**On the share of O replaced by S required for a prescribed mean nearest-neighbour distance of BaO (rock salt)**

At which share of O replaced by S does the mean nearest-neighbour distance of BaO (rock salt) come to 2.9307 Å, within 0.0200 Å? This is determined from MACE-MPA-0 calculations carried out in MACE 0.3.16. The available runs are restricted to 0, 25, 50 and 75 %, and no intermediate settings can be computed.

Starting at 0 %, the calculation returns 2.7954 Å.

The search began at an extreme of the available settings. The value obtained there was too low, which leaves only settings on one side. Of these, 50 % is taken next and gives 3.0426 Å.

From a linear estimate based on the last two runs, the target lies at about 27 %. The next run is therefore made at 25 %, the nearest available setting, and gives 2.9345 Å.

The result is within the tolerance, so the search is complete after three runs.